Crystals that contain palladium: selection by net spin moment per atom

This entry seeks a crystal with a net spin moment per atom of 1.117 μB, within 0.040 μB, among 8 crystals that contain palladium. Each candidate is calculated in turn with LDA, using FLEUR MaX-R8.1. The geometries were taken from an earlier relaxation with PBEsol.

The density of states near the Fermi level of each candidate is known from earlier calculations and is listed below.

```
candidate,structure,DOS within 0.2 eV of the Fermi level (states/eV per atom)
MnNi6Pd,P4/mmm,1.64
Ni2Pd,P-3m1,1.73
MnFePd6,Fm-3m,0.88
Fe2Co5Pd3,P3m1,1.36
NiPd,P6/mmm,1.82
Fe5Co4Pd,P4/mmm,0.85
CoNiPd2,Pmm2,1.10
Co3PdB2,Fmm2,1.20
```

Within crystals that contain palladium, earlier work shows that a smaller net spin moment per atom is mostly found together with a higher density of states near the Fermi level, and candidates are chosen accordingly.

Starting with Fe5Co4Pd, one obtains 2.041 μB. The value lies above the target, so MnNi6Pd, whose density of states near the Fermi level of 1.64 states/eV per atom is higher, is calculated next, giving 0.721 μB. Linear estimation from the last two results points to a density of states near the Fermi level near 1.40 states/eV per atom. Fe2Co5Pd3, whose density of states near the Fermi level is 1.36 states/eV per atom, is the closest left, and it gives 1.338 μB. Outcome: no match found. The results gathered, taken together with the rule that steered the search, place the density of states near the Fermi level of the wanted crystal between 1.36 states/eV per atom and 1.64 states/eV per atom. No remaining candidate has a density of states near the Fermi level in that interval. Closest result: Fe2Co5Pd3, with 1.338 μB.